The task is to find, among 8 crystals that contain iron, one whose maximum atomic spin moment is 2.8 μB to within 0.1 μB. Each candidate is calculated separately with OFR2 in VASP. The density of states near the Fermi level of the candidates, from earlier calculations, is as follows.

```
candidate     structure  DOS within 0.2 eV of the Fermi level (states/eV per atom)
FeNi             P4/mmm                                                        0.6
Fe3Pt        Cu3Au type                                                        1.1
FeSn             P6/mmm                                                        0.7
FeSb             P6/mmm                                                        0.8
InFe             P6/mmm                                                        0.5
Fe2Ni2Pd5Si      P4/mmm                                                        1.0
Fe3Sn        Cu3Au type                                                        0.7
Fe2Ni2Pt5Si      P4/mmm                                                        0.9
```

For crystals that contain iron, earlier results show that density of states near the Fermi level and maximum atomic spin moment mostly rise together: a higher density of states near the Fermi level usually means a larger maximum atomic spin moment. The choice follows from this.

The search starts with FeSn, which gives 2.1 μB. Since the value is too low, we choose Fe3Pt, whose density of states near the Fermi level is higher, at 1.1 states/eV per atom. Its result is 2.8 μB. This crystal meets the target of 2.8 μB within the tolerance, so it is the one we wanted.